The question was at which biaxial strain in the (001) plane the strain normal to the plane of SrHfTiPbO6 (Pmmm) reaches 2.20 %, within 0.20 %. It was answered by calculations with PET-OMAD-S+D3(BJ) in UPET 0.3.1. Only -3, -1.5, +1.5 and +3 % are available as settings for these runs.

A value of 1.13 % was obtained from the first run, at -1.5 %.

The run so far gave a value that is too low, and a crystal that is stretched in a plane usually gets thinner across it. This points towards -3 %, which was run next and gave 2.28 %. The tolerance is met by this value, so the search was concluded.